# Target formation energy among crystals of space group R-3m that contain selenium

We look among 13 crystals of space group R-3m that contain selenium for a formation energy of −0.689 eV/atom within 0.040 eV/atom, calculating one candidate after another with r2SCAN+D3(BJ) in VASP 6.6.1.

The mean atomic mass, already known, is listed for each candidate:

```
candidate   mean atomic mass (u)
Bi2TeSe2                   140.7
Al2TeSe2                    67.9
As4Se3                      76.7
Ga2TeSe2                    85.0
Bi2Sb2Se3                  128.3
K2SeBr3Cl3                  55.9
In2Se3                      93.3
LiSbSe2                     71.7
InBi3Se6                   121.6
La2SeCl2F2                  66.5
Sb2TeSe2                   105.8
GaSe                        74.3
Sb8Se9                      99.1
```

The choice is guided by earlier results for crystals of space group R-3m that contain selenium: a higher mean atomic mass mostly means a higher formation energy.

1. For Ga2TeSe2, tried first, the formation energy comes out at −0.414 eV/atom.
2. Above the target, so a lower mean atomic mass is needed: As4Se3, at 76.7 u, gives −0.061 eV/atom.
3. Against the rule of thumb, As4Se3 lands further from the target. Mean atomic mass alone does not decide, and the search goes on. To come down, the search turns to a lower mean atomic mass: K2SeBr3Cl3 (mean atomic mass 55.9 u) yields −1.269 eV/atom.
4. By a straight line through the last two results, the target lies at a mean atomic mass of about 65.9 u, so La2SeCl2F2 (66.5 u) is next: −3.398 eV/atom.
5. The result for La2SeCl2F2 moved away from the target, against the rule of thumb, so mean atomic mass is not all that counts. The search continues. To bring the value up, the next candidate is GaSe, whose mean atomic mass is higher at 74.3 u. The result is −0.676 eV/atom.

This is the crystal sought. The search took five runs.